The question is which of 8 point defects in crystals that contain potassium has a defect formation energy of 4.633 eV, within 0.200 eV. The defect formation energy is calculated with PBE in CP2K, one candidate at a time. From earlier calculations we already know the outward shift of the neighbours of each candidate:

```
candidate  crystal structure                                                               defect  mean outward shift of neighbours (Å)
KAgGeF6                F-43m                                         Ge vacancy, cell of 35 atoms                                  0.49
K2PtC2                 P-3m1                                         Pt vacancy, cell of 29 atoms                                  0.00
KPt2Se3                 R-3m                                         Se vacancy, cell of 23 atoms                                 −0.16
KCl                     Immm  Cl vacancy, −1% biaxial strain in the (110) plane, cell of 31 atoms                                  0.02
Cs2KScCl6              Fm-3m                                   K-on-Cs antisite, cell of 30 atoms                                 −0.03
KS                     P-62m                            S vacancy (site 2 of 2), cell of 35 atoms                                 −0.19
CsK3Cl4                Pm-3m                           Cl vacancy (next to 6 K), cell of 31 atoms                                  0.09
KInP2S7                   C2                            S vacancy (site 4 of 4), cell of 32 atoms                                 −0.30
```

A rule of thumb from earlier work on point defects in crystals that contain potassium: where the outward shift of the neighbours is larger, the defect formation energy is mostly higher. This guides the choice here. The calculation for the Se vacancy in KPt2Se3, the first candidate, gives 2.634 eV. Too low. A larger outward shift of the neighbours should help, so the Pt vacancy in K2PtC2 is next, with an outward shift of the neighbours of 0.00 Å, and it gives 2.147 eV. The result for the Pt vacancy in K2PtC2 moved away from the target. The outward shift of the neighbours is a guide here, not the whole story. We are below the target, so I chose the Cl vacancy in CsK3Cl4, which has a larger outward shift of the neighbours (0.09 Å). The calculation gives 4.523 eV. So this crystal is the one, found after three runs.